For Zn7Se5S2 (R3m), we search for the strain along [0001] under uniaxial stress that brings the minimum direct gap to 1.11 eV. A result within 0.01 eV counts as a match. The method is PBE, and the program is VASP 6.6.1. Only the following settings are possible for the runs: 0, +0.75, +1.5 and +2.25 %.

We begin with a run at +0.75 %. It gives 1.15 eV.

This is too high. One run does not show which way to go. So we make a second run at 0 %. It gives 1.19 eV.

We draw a straight line through the last two results. It meets the target at about +1.50 %. So we run at +1.5 %, the closest available setting, and get 1.12 eV.

This result is within the tolerance. The search took three runs in total.